The search described below seeks the pressure at which HgO (C2/c) has a band gap of 1.06 eV, within 0.01 eV, with every run done with LDA in FLEUR MaX-R8.1. Before these calculations, all structures were relaxed with HSE06+D3. Runs are available at 0, 1.5, 3, 4.5 and 6 GPa and at no other settings, which means the setting in question can only be one of these.

At 0 GPa, the first value obtained is 1.29 eV. With the first run placed at an extreme setting and its result too high, the remaining choices all lay on one side of it. The search therefore continued with 3 GPa, and the result there was 1.15 eV. From a straight line through the last two runs, the target should be reached at about 4.9 GPa. The next run is therefore made at 4.5 GPa, the nearest setting available, and gives 1.08 eV. Since the step was in the right direction yet too small, the next setting, 6 GPa, lies further on. It gives 1.02 eV. Although 1.06 eV falls between the results of the adjacent settings 4.5 GPa and 6 GPa, neither lies within the tolerance, so the search ends without a match. The best available setting is 4.5 GPa, giving 1.08 eV, and interpolating linearly between the two results gives about 5.0 GPa.